Question: what biaxial strain in the (010) plane gives Mg7ZnO8 (P2/m) a strain normal to the plane of -0.6 %, within 0.1 %? The runs below use PBE as implemented in Quantum ESPRESSO 7.5. The settings I can compute are limited to -3, -1.5, +1.5 and +3 %.

My first run is at -1.5 %. It gives 0.7 %. So far the result is too high. Because a crystal that is stretched in a plane usually gets thinner across it, the next run used +3 %. It gives -1.2 %. The linear estimate from the last two runs is about +1.6 %. I run the closest setting, +1.5 %, and get -0.6 %. The value is close enough to -0.6 %, so I end the search after three runs.